Using r2SCAN in the unnamed code, I searched for the biaxial strain in the (001) plane at which Nd2CuO4 (I4/mmm) has a strain normal to the plane of 0.423 %, within 0.090 %. The answer has to come from runs at -1.5, -0.75, +0.75 and +1.5 %, as I cannot run at any other setting.

The first run, at +1.5 %, gives -0.823 %. The current value is too low. From physics, a crystal that is stretched in a plane usually gets thinner across it. The next setting is therefore +0.75 %, and there the value is -0.418 %. Drawing a straight line through the last two points puts the target at about -0.81 %. At -0.75 %, the closest available setting, the result is 0.456 %. With this result the search is finished, after three runs in total.

The table below lists all runs described above, in the order in which I made them.

| strain (%) | normal strain (%) |
|---|---|
| 1.5 | -0.823 |
| 0.75 | -0.418 |
| -0.75 | 0.456 |